**Screening crystals that contain germanium for a target minimum direct gap**

Which of 15 crystals that contain germanium has a minimum direct gap of 2.202 eV, within 0.080 eV? The minimum direct gap is calculated for one candidate at a time with PBE in CP2K. Geometries come from an earlier relaxation with PBEsol.

Already available for all candidates is the mean atomic mass, listed here.

| candidate | structure | mean atomic mass (u) |
|---|---|---|
| Al2GeO4 | spinel | 27.23 |
| Ge2SnO6 | C2/c | 40.00 |
| ZnGeO3 | R3c | 37.20 |
| MgGeO3 | C2/m | 28.99 |
| Ge2SiN4 | Imma | 32.77 |
| GeO2 | P6_222 | 34.88 |
| Si4GeC5 | P3m1 | 24.50 |
| Zr2GePbO6 | P4/mmm | 55.83 |
| Ti2GeO6 | C2 | 29.37 |
| SiGe2PbO8 | P3m1 | 42.38 |
| HfSi4GeN8 | I-4 | 33.97 |
| Zr2SiGeO8 | Pmmm | 34.26 |
| Ge2N2O | Cc | 37.85 |
| GeO2 | P6_3/mmc | 34.88 |
| Ge3Te2S | Cm | 84.19 |

Among crystals that contain germanium, a higher mean atomic mass has mostly gone with a smaller minimum direct gap in earlier results, and the search uses this as a guide. The first candidate is GeO2 (P6_3/mmc), with a minimum direct gap of 2.443 eV. This is too high, so a crystal with a higher mean atomic mass comes next: Ge2N2O, whose mean atomic mass is 37.85 u. It gives 2.842 eV. Against the rule of thumb, Ge2N2O moved the result away from the target. Clearly the mean atomic mass is not the only factor, and the search goes on. The next candidate, Zr2GePbO6, has a higher mean atomic mass (55.83 u), as the last result was too high. It gives 1.864 eV. Too low. Moving to a lower mean atomic mass, the next choice is SiGe2PbO8 (42.38 u), which yields 1.399 eV. The result for SiGe2PbO8 moved away from the target, against the rule of thumb, so the mean atomic mass is not all that counts. The search continues. With the value below the target, Ge2SnO6 is tried next for its lower mean atomic mass of 40.00 u. The result is 2.231 eV. This is the crystal that was looked for, and the search ends here.